The task is to pick out, from 11 crystals of space group P-43m, one that has a bulk modulus of 57.0 GPa within 1.0 GPa. We calculate the bulk modulus for a single candidate at a time with PBE+D3, run in CP2K.

For each candidate we also know the volume per atom from previous calculations. These values are collected in the following table.

```
candidate,volume per atom (Å³)
Cd3HgTe4,35.3
Ga4SbAs3,25.0
Cd4SeS3,26.2
In4SbAs3,30.9
CdHg3Te4,35.6
B4SbAs3,14.9
Al4SbAs3,24.8
Ga4Sb3P,27.3
Cd4Se3S,27.9
Ga4SbP3,22.7
CuAg3I4,33.2
```

To choose among the candidates, we rely on earlier results for crystals of space group P-43m. In those, a larger volume per atom has mostly been accompanied by a lower bulk modulus.

For Cd3HgTe4, the first candidate, the result is 39.5 GPa. That falls short of the target, so we move to a smaller volume per atom and calculate In4SbAs3 (30.9 Å³). The result is 48.5 GPa. From a linear estimate based on the last two results, the target lies at a volume per atom of about 26.7 Å³. Among those left, Cd4SeS3 is nearest (26.2 Å³) and gives 57.2 GPa. That is close enough to 57.0 GPa, which makes this crystal the one we wanted. We needed three runs to find it.